Which of the films that contain hafnium has the wanted density of states near the Fermi level?

We want to find, among 14 films that contain hafnium, a crystal with a density of states near the Fermi level of 1.56 states/eV per atom, allowing 0.04 states/eV per atom either way. The density of states near the Fermi level is calculated one candidate after another with PBEsol in VASP 6.6.1. The table below lists, for each candidate, the mean nearest-neighbour distance obtained in earlier calculations.

| candidate | crystal structure | film | mean nearest-neighbour distance (Å) |
|---|---|---|---|
| LuZrHf2(11-20) | P-6m2 | 6.4 Å | 3.008 |
| HfMoSi(100) | Pnma | 13.8 Å | 2.553 |
| Hf3TaAl4(110) | – | 12 Å, Ta at the surface | 2.707 |
| ZrHf2C3(001) | Immm | 9.8 Å | 2.219 |
| Zr2HfN3(001) | Immm | 19.3 Å | 2.216 |
| Zr3Hf(0001) | P6_3/mmc | 7.6 Å | 3.053 |
| HfTi2CN2(10-10) | P-3m1 | 10.7 Å | 2.055 |
| HfMoN2(11-20) | P-6m2 | 10.8 Å | 2.045 |
| Zr2Hf3TiN6(100) | C2/m | 14.2 Å | 2.162 |
| HfTiCN(11-20) | R3m | 7.8 Å | 2.087 |
| Hf3TaPd3Si2(001) | – | 11 Å, Ta at the surface | 2.561 |
| Zr2Hf2CN3(11-20) | P-3m1 | 6.3 Å | 2.138 |
| Hf2Au(001) | – | 12 Å, Hf at the surface | 2.911 |
| Hf2TiN3(001) | Immm | 4.7 Å | 2.142 |

Earlier results give a useful hint here. For films that contain hafnium, a larger mean nearest-neighbour distance mostly goes together with a higher density of states near the Fermi level, so we can use the mean nearest-neighbour distance of each candidate to guide the choice.

The first candidate is Hf2TiN3(001), and its density of states near the Fermi level comes out as 0.72 states/eV per atom. Since the result is too low, we choose Hf2Au(001), whose mean nearest-neighbour distance of 2.911 Å is larger. The calculation gives 1.38 states/eV per atom. The value lies below the target, so the next candidate should have a larger mean nearest-neighbour distance. We take Zr3Hf(0001), with 3.053 Å, and obtain 1.59 states/eV per atom. We have therefore found the crystal we were looking for, after three runs in total.